Finding the biaxial strain in the (001) plane that sets the mean nearest-neighbour distance of Sc8Al2GaInN12 (P-1)

For Sc8Al2GaInN12 (P-1) we seek the biaxial strain in the (001) plane that brings its mean nearest-neighbour distance to 2.14 Å, allowing a tolerance of 0.01 Å. The calculations are run with r2SCAN in the unnamed plane-wave code. We are restricted to the settings -4.5, -3, -1.5 and 0 %, since runs are possible at these and at no others.

We begin at 0 % and obtain 2.17 Å. It is known that stretching a crystal usually moves its atoms apart. With the present result too high, that points us towards -3 %, and the calculation there gives 2.14 Å. We are within the tolerance, so the search is complete.